The target was a density of 11.08 g/cm³, within 0.50 g/cm³, and the candidates were 16 crystals of two elements. I calculated them one at a time with r2SCAN in VASP.

The mean atomic mass of each candidate was already known and is listed below.

| candidate | structure | mean atomic mass (u) |
|---|---|---|
| Cr5Mo3 | P4/mmm | 68 |
| InAu3 | Pmmn | 176 |
| Nb3Te4 | P6_3/m | 113 |
| Nb3Sb2 | R-3m | 104 |
| Na2Se3 | Cmc2_1 | 57 |
| TaSe4 | P4/mcc | 99 |
| AlSb | I-4m2 | 74 |
| Cu2Te | antifluorite | 85 |
| Hf2Co | I4/mcm | 139 |
| HfCd2 | cubic Laves | 134 |
| Hf5Cd | P-62m | 167 |
| Pt3Ru5 | P-6m2 | 136 |
| HfS2 | fluorite | 81 |
| Cd4Pt | Ccce | 129 |
| SiO2 | P3_121 | 20 |
| Si3Sn | Fm-3m | 51 |

In earlier results for crystals of two elements, the density was mostly higher when the mean atomic mass was higher, which I used to pick the next candidate. First I calculated SiO2. Its density was 2.63 g/cm³. Since the value was too low, I went for Nb3Te4, with a higher mean atomic mass of 113 u. It came out at 7.08 g/cm³. That was too low, so I took a crystal with a higher mean atomic mass next: Hf5Cd, with a mean atomic mass of 167 u. It gave 12.74 g/cm³. A linear estimate from the previous two results put the target at a mean atomic mass near 151 u. Next was Hf2Co, whose mean atomic mass of 139 u was the closest left, and it came out at 13.02 g/cm³. The step to Hf2Co led away from the target, against expectation, so the mean atomic mass did not tell the whole story. The search continued. Since the value was too high, I went for Cd4Pt, with a lower mean atomic mass of 129 u. It came out at 8.94 g/cm³. Joining the last two results with a straight line gave about 134 u for the mean atomic mass needed. I picked HfCd2 (134 u), the nearest one left, and got 10.79 g/cm³. That matched the target of 11.08 g/cm³ within the tolerance, which made this crystal the answer.